**Screening crystals of space group P3m1 for a wanted maximum zone-centre phonon frequency without LO shift**

We are looking for a crystal among 10 crystals of space group P3m1 with a maximum zone-centre phonon frequency without LO shift of 598.6 cm⁻¹, give or take 20.0 cm⁻¹. Each candidate is calculated in turn with PBEsol in the unnamed plane-wave code. For each candidate, the mean nearest-neighbour distance is already known from earlier calculations:

| candidate | mean nearest-neighbour distance (Å) |
|---|---|
| Zn2CdHgS4 | 2.3893 |
| MgPb5Te3Se3 | 2.8846 |
| TiNbB | 2.2161 |
| InAuPdGe | 2.6341 |
| MgZn3Se4 | 2.4529 |
| GaB2Sb3 | 2.3230 |
| Y3ScIn4B4N12 | 1.8799 |
| In2SbP | 2.6208 |
| Al5InSbN5 | 1.9865 |
| LiCuIBr | 2.4971 |

In earlier results for crystals of space group P3m1, the crystals with a lower maximum zone-centre phonon frequency without LO shift were mostly the ones with a larger mean nearest-neighbour distance, so we use the mean nearest-neighbour distance to guide the search.

1. First up is LiCuIBr, with a maximum zone-centre phonon frequency without LO shift of 302.2 cm⁻¹.
2. Too low, so the next candidate should have a smaller mean nearest-neighbour distance. We take TiNbB (2.2161 Å) and get 588.2 cm⁻¹.

With 588.2 cm⁻¹, TiNbB is within range of 598.6 cm⁻¹. The search needed two runs.